At which share of Pt replaced by Ag does the lattice parameter c of Pt4SiGe3 (Pm) reach 6.134 Å, within 0.003 Å? Calculations with PET-OMat-S in UPET 0.3.1 answer this. The possible settings are 0, 6.25, 12.5 and 25 %, and no others.

First result: 6.169 Å, at 25 %. Since the first run was already at an end of the range and came out too high, all remaining settings lie on one side. 6.25 % is next and gives 6.140 Å. From a straight line through the last two runs, the estimate is 2.4 %. The run at 0 %, nearest to it, gives 6.124 Å. Neither 0 % nor 6.25 %, which are neighbours among the available settings, gives a result within tolerance, although 6.134 Å lies between the two. The nearest result is 6.140 Å, from 6.25 %. Interpolating linearly gives about 3.9 %.